Which of 12 crystals that contain gold has a band gap of 1.0 eV, within 0.1 eV? We calculate band gap for one candidate at a time, at the HSE06 level with VASP 6.6.1. The structures used here come from relaxations with r2SCAN.

Known values of mean atomic mass for all candidates are given in the following table.

| candidate | mean atomic mass (u) |
|---|---|
| TiGaAu (half-Heusler) | 104.85 |
| InAuS2 (I-42d) | 93.98 |
| CuAu2PS4 (I-4) | 77.09 |
| AlAuO2 (P6_3/mmc) | 63.99 |
| Au2As2P (C2/m) | 114.95 |
| AuPd (CsCl type) | 151.69 |
| Mg2AlAuTe4 (I-42m) | 97.87 |
| Au3BiTe4 (C2/m) | 163.79 |
| GaAuS2 (I-42d) | 82.70 |
| AlAuS2 (P6_3/mmc) | 72.02 |
| AlAuSe2 (R3m) | 95.47 |
| AuPt3 (Cmmm) | 195.55 |

For crystals that contain gold, earlier results show that a higher mean atomic mass mostly goes with a smaller band gap. This trend guides the choice of the next candidate. The calculation for InAuS2 comes first and returns 0.3 eV. A lower mean atomic mass is needed, and AlAuS2 (72.02 u) is calculated next, returning 2.4 eV. A straight line through the last two results puts the target at a mean atomic mass of about 86.66 u. Closest among those left is GaAuS2 (82.70 u), which gives 1.1 eV. With this, the crystal sought is found after three runs.